The question is at which biaxial strain in the (100) plane the in-plane stress of ZrHfTiSiO8 (P2) reaches −2.19 GPa, within 0.50 GPa. I answer it with MACE-MPA-0+D3(BJ) calculations in MACE. The protocol allows runs at -2, -1, +1 and +2 % and at no other settings.

The first run, at +1 %, gives 2.27 GPa. The last run left the value too high. Given that more stretching needs more tensile stress, the next setting should be −1 %. With it I get −2.23 GPa. That meets the target of −2.19 GPa within the tolerance, and the search ends after two runs. Interpolating the results, exactly −2.19 GPa corresponds to about −0.98 %.